**Searching films with (110) faces for a desired electron affinity**

The question here is which of 15 films with (110) faces has an electron affinity of 2.841 eV to within 0.100 eV. We calculate the electron affinity candidate by candidate with LDA, using VASP. The band gap of each candidate is known from earlier calculations and is listed below.

| candidate | crystal structure | film | band gap (eV) |
|---|---|---|---|
| ZrO2(110) | I4_1/amd | 7.0 Å | 3.28 |
| InAlN2(110) | I-42d | 8.2 Å | 0.94 |
| ScAlN2(110) | – | 8 Å, Sc at the surface | 1.18 |
| BP(110) | zinc blende | 9.5 Å | 0.35 |
| Pb5SeS4(110) | I4/mmm | 8.8 Å | 0.68 |
| CdO(110) | zinc blende | 10.6 Å | 0.38 |
| In3AsP2(110) | – | 12 Å, As at the surface | 0.92 |
| Ta2O5(110) | Cmmm | 3.7 Å | 2.81 |
| SiC(110) | zinc blende | 4.6 Å, H-capped | 2.55 |
| AlN(110) | zinc blende | 9.2 Å | 2.69 |
| Mg3Cd2O5(110) | – | 8 Å, Cd at the surface | 0.89 |
| Sc2Si2O7(110) | C2/m | 10.1 Å | 4.26 |
| MgZnO2(110) | P4/mmm | 8.4 Å | 1.36 |
| ZnTe(110) | zinc blende | 8.5 Å | 1.83 |
| CdF2(110) | fluorite | 5.6 Å | 2.80 |

We are guided by earlier results for films with (110) faces, in which a larger band gap mostly came with a smaller electron affinity.

Calculating In3AsP2(110) first, we find an electron affinity of 4.196 eV. The result exceeds the target, which points to a larger band gap. We therefore take AlN(110) (2.69 eV) and obtain 3.220 eV. From a linear estimate based on the last two results, the target corresponds to a band gap near 3.38 eV. The closest remaining candidate is ZrO2(110) (3.28 eV), which yields 2.854 eV. This is within the tolerance of the target value, so this crystal is the one we were looking for, found after three runs.